We have 15 crystals that contain oxygen and want one whose minimum direct gap is 4.044 eV, give or take 0.200 eV. The minimum direct gap is calculated with PBE in SIESTA, one candidate at a time. Here is the formation energy of every candidate, as found in earlier calculations.

```
candidate           formation energy (eV/atom)
BaSrZrHfO6 (F-43m)                      -3.431
Mg3GaInO6 (R3m)                         -2.245
Sc2SnPbO6 (R-3)                         -2.386
ZnIn2GeO6 (R-3)                         -1.460
Mg3Cd2O5 (I4/mmm)                       -2.001
SrZrO3 (Pnma)                           -3.422
YSc2AlO6 (R3)                           -3.373
BaZnSeO (Pm)                            -1.729
YScAl2O6 (R32)                          -3.285
HfSiGeO6 (P2)                           -2.409
Hf2SiGeO8 (Pmmm)                        -2.621
Zn5CdO6 (P3m1)                          -1.490
CsHf2InO6 (P4/mmm)                      -2.561
MgGa2O4 (R3m)                           -2.092
Li2TiPbO4 (I-4m2)                       -2.011
```

Among crystals that contain oxygen, a higher formation energy has mostly gone with a smaller minimum direct gap in earlier results, so that is our guide here.

Our first calculation, for Li2TiPbO4, gives 1.399 eV. To bring the value up to the target, we chose a crystal with a lower formation energy, namely YScAl2O6 at -3.285 eV/atom. The result is 4.009 eV. This crystal meets the target of 4.044 eV, which completes the search.